Worked example: choosing among sheets that contain cadmium by ionisation energy

Consider 8 sheets that contain cadmium. Using PBE0@PBE in GPAW, we calculate the ionisation energy candidate by candidate until one reaches 6.04 eV within 0.10 eV. We start from structures that had already been relaxed with PBE+D3(BJ). Earlier calculations give the band gap of each candidate, as listed in the table below.

| candidate | form | band gap (eV) |
|---|---|---|
| ZnCdCl4 | single layer | 6.225 |
| CdBiClO2 | 2 layers | 4.819 |
| MgCdI4 | 2 layers | 3.959 |
| CdSbSe3 | single layer | 2.298 |
| MgCdCl4 | 2 layers | 6.333 |
| CdPbTe2 | 2 layers | 1.906 |
| CdCl2 | 5 layers | 5.619 |
| CdMoTeO6 | single layer | 5.458 |

Among sheets that contain cadmium, earlier results show that a larger band gap mostly goes with a higher ionisation energy. This trend helps us decide which candidate to try next.

We start with ZnCdCl4, for which the calculation gives 9.21 eV.

This is too high, so we turn to a crystal with a smaller band gap: CdSbSe3, whose band gap is 2.298 eV. It gives 6.60 eV.

Since the result is too high, we choose CdPbTe2, whose band gap of 1.906 eV is smaller. The calculation gives 6.04 eV.

We have therefore found the crystal we were looking for, after three runs in total.